The task is to find, among 13 crystals of space group P-3m1, a crystal whose minimum direct gap is 4.1 eV. A deviation of 0.2 eV is allowed. The calculations use HSE06 in the unnamed plane-wave code, one crystal after another. All structures were first relaxed. This was done with PBE. For every candidate we already know the mean atomic mass. The table gives it.

| candidate | mean atomic mass (u) |
|---|---|
| AlGaCu2O4 | 36.0 |
| AlInCu2O4 | 41.6 |
| Cs2RbPb3I9 | 141.0 |
| ScAl2InO6 | 31.0 |
| BaSr2Hf3O9 | 66.1 |
| Cs2LiPb3I9 | 135.8 |
| V2Ag4O7 | 49.6 |
| BaSr2Ti3O9 | 40.0 |
| YScAl2O6 | 28.4 |
| V2Tl4O7 | 79.3 |
| Mg2PbSe2S | 74.3 |
| Rb2SnF6 | 44.8 |
| Rb2PtF6 | 53.3 |

Earlier results for crystals of space group P-3m1 show that those with a higher mean atomic mass mostly have a smaller minimum direct gap. We use this to choose the next candidate. The first candidate is BaSr2Ti3O9. Its minimum direct gap comes out as 3.5 eV. The value falls short of the target. Next is YScAl2O6, with a lower mean atomic mass, namely 28.4 u. The calculation gives 5.8 eV. Draw a straight line through the last two points. It meets the target near a mean atomic mass of 37.0 u. The closest remaining candidate is AlGaCu2O4 (36.0 u). The result is 4.0 eV. This is the crystal sought. We found it after three runs.